## Search among crystals that contain neodymium for a target net spin moment per atom

Among 12 crystals that contain neodymium, one with a net spin moment per atom of 1.940 μB is sought. The tolerance is 0.030 μB. Calculations use PBE in VASP and cover one candidate per run. For each candidate, the density of states near the Fermi level was calculated earlier. The table below collects these values.

```
candidate          structure  DOS within 0.2 eV of the Fermi level (states/eV per atom)
Nd2SbO2               I4/mmm                                                      1.864
LiNd2AgBi4             P-4m2                                                      1.237
NdO                 P6_3/mmc                                                      2.493
NdFe3B4                   Pm                                                      0.869
NdSiGe                  Imma                                                      1.371
NdNiAuSi3              P-6m2                                                      0.974
NdAlSi                I4_1md                                                      1.343
LaNdCrGa6              F-43m                                                      0.967
NdPdBi          half-Heusler                                                      2.119
NdFeSi                P4/nmm                                                      1.689
NdCoAuSi3              P-6m2                                                      1.119
NdFeO3      cubic perovskite                                                      1.698
```

The choice of candidates relies on earlier results for crystals that contain neodymium. There, the net spin moment per atom mostly rises with the density of states near the Fermi level. Those with a higher density of states near the Fermi level mostly have a larger net spin moment per atom.

The first candidate is NdNiAuSi3. Its net spin moment per atom comes out as 0.552 μB. The value lies below the target. So the next candidate should have a higher density of states near the Fermi level. NdO is chosen, at 2.493 states/eV per atom. Its result is 1.932 μB. This crystal is the one sought. The search ends after two runs.